Searching crystals that contain gallium for a target band gap

Which of 14 crystals that contain gallium reaches a band gap of 2.52 eV, within 0.08 eV? We answer by computing candidates in turn with optB88-vdW in CP2K. The geometries come from an earlier relaxation with r2SCAN.

The mean atomic mass is already known for every candidate, as listed below.

\begin{tabular}{lr}
\hline
candidate & mean atomic mass (u) \\
\hline
GaN (P4\_2/mnm) & 41.87 \\
AlGa4As5 (R3m) & 68.05 \\
GaB4N5 (R3m) & 18.30 \\
Ga5GeSn2 (P3m1) & 82.33 \\
AlGa4N5 (R3m) & 37.59 \\
Al5GaAs6 (Cm) & 54.51 \\
CaGa2H2 (P-3m1) & 36.31 \\
GaInSbAs (Pm) & 95.31 \\
Al2Ga5Ge (P3m1) & 59.40 \\
AlGa4P5 (R3m) & 46.07 \\
Al3GaSb2As2 (Amm2) & 68.00 \\
YGaIn4N6 (Cm) & 58.50 \\
GaInN2 (R-3m) & 53.14 \\
Ti5Ga4 (P6\_3/mcm) & 57.58 \\
\hline
\end{tabular}

Earlier results for crystals that contain gallium show that a higher mean atomic mass mostly goes with a smaller band gap. This trend guides the choice of candidates. We start with Al3GaSb2As2, which gives 0.49 eV. Since the value is below the target, we try GaB4N5, with a lower mean atomic mass of 18.30 u. This gives 2.54 eV. It matches 2.52 eV within the tolerance. The search ends after two runs.